We search 9 crystals of three elements for one with a density of 10.1 g/cm³, within 0.2 g/cm³. Each candidate is calculated in turn with vdW-DF-C09 in SIESTA 5.4.2. We already know the mean atomic mass of all candidates. It is listed here.

| candidate | structure | mean atomic mass (u) |
|---|---|---|
| Ca3GeN | Pm-3m | 41 |
| Au3AsSe4 | I-42m | 123 |
| InCuPb2 | P4/mmm | 148 |
| MgSnO2 | P4mm | 44 |
| LaInAg2 | Heusler | 117 |
| In2SbP | P3m1 | 96 |
| Sc2BC2 | I4/mmm | 25 |
| ScAgGe | P-62m | 75 |
| Pb2Se3S | Fmm2 | 114 |

Earlier results for crystals of three elements show that those with a higher mean atomic mass mostly have a higher density. This guides the choice of candidates.

The first candidate is In2SbP, and its density comes out as 5.2 g/cm³. This is too low, so we go to a crystal with a higher mean atomic mass: InCuPb2, whose mean atomic mass is 148 u. It gives 10.1 g/cm³. This crystal meets the target of 10.1 g/cm³, so the search stops after two runs.